Finding the biaxial strain in the (0001) plane that gives AlIn4P5 (R3m) the wanted mean nearest-neighbour distance

Here's the question: at which biaxial strain in the (0001) plane does the mean nearest-neighbour distance of AlIn4P5 (R3m) reach 2.500 Å, to within 0.002 Å? We answer it with PET-OMat-S calculations in UPET. Before guessing, remember that the setting can only be -3, -2, -1 and 0 %, because those are the runs we are able to do.

Our first run is at 0 %, and it returns 2.513 Å. Here is the reasoning. The value is too high, and stretching a crystal usually moves its atoms apart. Following that, we pick −1 % and get 2.501 Å. Here the result is inside the tolerance, and the search is done after two runs.